The question is which of 12 crystals of two elements has a volume per atom of 24.69 Å³, within 0.70 Å³. The volume per atom is calculated with revPBE+D3 in VASP, one candidate at a time.

For each candidate the mean atomic mass is already available:

```
candidate    structure  mean atomic mass (u)
SnO2            rutile                  50.2
ZnS             P6_3mc                  48.7
HfC          rock salt                  95.3
GaF        zinc blende                  44.4
RhH        zinc blende                  52.0
TiO2              C2/m                  26.6
AlN          rock salt                  20.5
BN                 R3m                  12.4
PdBi2             C2/m                 174.8
CaNi2      cubic Laves                  52.5
TaS2         CdI2 type                  81.7
NiO          rock salt                  37.3
```

Among crystals of two elements, a higher mean atomic mass has mostly gone together with a larger volume per atom in earlier results, and we can use that to pick candidates.

1. I started with NiO, which gives 9.32 Å³.
2. That is too low, so the next candidate should have a higher mean atomic mass: PdBi2, with 174.8 u. It gives 24.82 Å³.

So this crystal is the one, found after two runs.